# Target mean nearest-neighbour distance within crystals that contain scandium

Which of these 13 crystals that contain scandium has a mean nearest-neighbour distance of 2.91 Å, give or take 0.04 Å? We work through them one by one with PBEsol runs in VASP. Here is the mean atomic mass for every candidate, known before the search:

```json
[
  {"candidate": "YSc6N7 (C2/m)", "mean atomic mass (u)": 32.62},
  {"candidate": "ScGaCu2O4 (Imm2)", "mean atomic mass (u)": 38.22},
  {"candidate": "YSc2Ga3N6 (C2/m)", "mean atomic mass (u)": 39.34},
  {"candidate": "Sc2Ge2Te3Se2 (Cm)", "mean atomic mass (u)": 86.21},
  {"candidate": "YSc3Sb4 (R-3m)", "mean atomic mass (u)": 88.85},
  {"candidate": "ScZn2Ge2 (I4/mmm)", "mean atomic mass (u)": 64.20},
  {"candidate": "YScInN3 (Cm)", "mean atomic mass (u)": 48.45},
  {"candidate": "Sc3Zn (Cu3Au type)", "mean atomic mass (u)": 50.06},
  {"candidate": "YSc (WC type)", "mean atomic mass (u)": 66.93},
  {"candidate": "Sc3In2N5 (C2/m)", "mean atomic mass (u)": 43.45},
  {"candidate": "ScVMo2 (P2/m)", "mean atomic mass (u)": 71.95},
  {"candidate": "ScTaP2 (P3m1)", "mean atomic mass (u)": 71.96},
  {"candidate": "Sc4Cu3Ru (Im-3m)", "mean atomic mass (u)": 58.94}
]
```

In earlier results for crystals that contain scandium, those with a higher mean atomic mass mostly showed a larger mean nearest-neighbour distance. So we lean on the mean atomic mass when choosing.

First candidate: YSc2Ga3N6, with a mean nearest-neighbour distance of 2.08 Å. That falls short. Trying a higher mean atomic mass with ScTaP2 (71.96 u) gives 2.52 Å. Too low, so we chose YSc3Sb4, with a higher mean atomic mass of 88.85 u. It gives 2.93 Å. That matches 2.91 Å within the tolerance, so this is our crystal.